At what strain along [1-100] under uniaxial stress does the volume per atom of TaCo6Ge6 (P6/mmm) reach 13.122 Å³, to within 0.010 Å³? We answer this with MACE-MPA-0 calculations in MACE. Calculations are available only at -2, -1, 0, +1 and +2 %, so the answer has to be one of these settings.

A first calculation at -2 % yields 12.903 Å³. With the value too low, the relevant fact is that stretching a crystal usually gives it more volume. Accordingly the next run uses 0 %, giving 13.002 Å³.

A linear estimate based on the last two results gives about +2.4 %. The closest setting available is +2 %, and there the result is 13.115 Å³. The result is therefore acceptable and no further runs are needed.